**Setting the biaxial strain in the (10-10) plane for a target density in AlNi2Ag (P3m1)**

Calculations with PBE in VASP are used to find the biaxial strain in the (10-10) plane at which the density of AlNi2Ag (P3m1) comes to 7.859 g/cm³, within 0.010 g/cm³. The available runs cover -3.6, -2.4, -1.2 and 0 % and nothing in between.

The search opens at 0 %, where the result is 7.681 g/cm³. It is known that stretching a crystal usually lowers its density. With the current value too low, the search moves to −2.4 % and obtains 7.863 g/cm³. With the target reached within the tolerance, no further runs are needed. In total the search took two runs. An interpolation between the runs places exactly 7.859 g/cm³ near −2.35 %.